The question is at which pressure the volume per atom of PtRu9 (P-6m2) reaches 13.307 Å³, within 0.020 Å³. Calculations with PBEsol in VASP 6.6.1 answer it. Values can be obtained at 0, 2.5, 5 and 10 GPa, but not in between.

The first run, at 0 GPa, gives 13.495 Å³. So far the value is too high. It is known that pressure lowers the volume per atom. The search therefore moves to 5 GPa, which gives 13.305 Å³.

The result is close enough to the target. The search took two runs. Interpolating between the runs gives about 4.95 GPa for exactly 13.307 Å³.